We have 13 crystals of space group F-43m. We want one with a minimum optical phonon frequency of 36.5 cm⁻¹, give or take 6.0 cm⁻¹. Each candidate is calculated in turn, using r2SCAN in GPAW. Each candidate's mean nearest-neighbour distance is known from earlier calculations. The table lists them.

```
candidate	mean nearest-neighbour distance (Å)
Li2GaRh	2.5789
LiMgPdSn	2.8007
Li2AlRh	2.5874
Li2GaIr	2.5785
Li2AlRu	2.5839
Li2InNi	2.6695
LiMgAuSn	2.8740
Li2InPd	2.7574
LiInPtSn	2.8662
ZnCd2Ge	2.9509
CuAgPdBi	2.8628
Li2AlAg	2.7215
Fe2CoGe	2.4712
```

Here a rule from crystals of space group F-43m helps. As the mean nearest-neighbour distance goes up, the minimum optical phonon frequency mostly goes down in these crystals. We choose accordingly.

We begin with Li2InNi. Its calculated minimum optical phonon frequency is 154.1 cm⁻¹. Above the target, so the next candidate should have a larger mean nearest-neighbour distance. ZnCd2Ge, at 2.9509 Å, gives 32.4 cm⁻¹. So this is the crystal that matches the target of 36.5 cm⁻¹. The search ends.